# Screening of lutetium-doped crystals for change in volume per atom

Calculations with PBEsol in the unnamed code are used to search 10 lutetium-doped crystals for a change in volume per atom of 0.419 %, within 0.100 %. One candidate is calculated at a time. Earlier calculations provide the distance to the site's neighbours for each candidate. These values are given in the following table.

| candidate | crystal structure | defect | mean distance to neighbours (Å) |
|---|---|---|---|
| TiN | rock salt | Lu-doped, cell of 32 atoms | 2.192 |
| Au5Sn | R32 | Lu-doped, cell of 24 atoms | 2.974 |
| CaCdC2O6 | R-3 | Lu-doped, cell of 40 atoms | 2.225 |
| IrO2 | P4_2/mnm | Lu-doped, cell of 24 atoms | 2.111 |
| LaAlO3 | R-3c | Lu-doped, cell of 40 atoms | 2.638 |
| InP | zinc blende | Lu-doped, cell of 32 atoms | 2.620 |
| CdS | wurtzite | Lu-doped, cell of 36 atoms | 2.542 |
| Cu2ZnSnS4 | I-4 | Lu-doped, cell of 32 atoms | 2.522 |
| TiO2 | P4_2/mnm | Lu-doped, cell of 24 atoms | 2.152 |
| NbN | WC type | Lu-doped, cell of 36 atoms | 2.288 |

For lutetium-doped crystals, earlier results indicate that the change in volume per atom is mostly smaller where the distance to the site's neighbours is larger. This trend is used to select the next candidate.

The first candidate is Lu-doped NbN, whose change in volume per atom comes out as 0.864 %.

With the result too high, a candidate with a larger distance to the site's neighbours is selected, namely Lu-doped Cu2ZnSnS4 at 2.522 Å. It yields 0.443 %.

This is the crystal in question, and no further candidates are examined.